At which biaxial strain in the (100) plane does the density of PdPt3Si3Ge (Pm) attain 11.202 g/cm³, within a tolerance of 0.020 g/cm³? This question is addressed by SevenNet-0 calculations in SevenNet 0.13.0. The set of settings at which runs were possible comprises -1.5, 0, +1.5 and +3 % and no others.

A first calculation is made at +1.5 %, giving 11.088 g/cm³.

The value obtained so far is too low. Since stretching a crystal usually lowers its density, the next run used 0 %, which gave 11.191 g/cm³. The value thus meets the target of 11.202 g/cm³ within the stated tolerance, and the search ends here after two runs.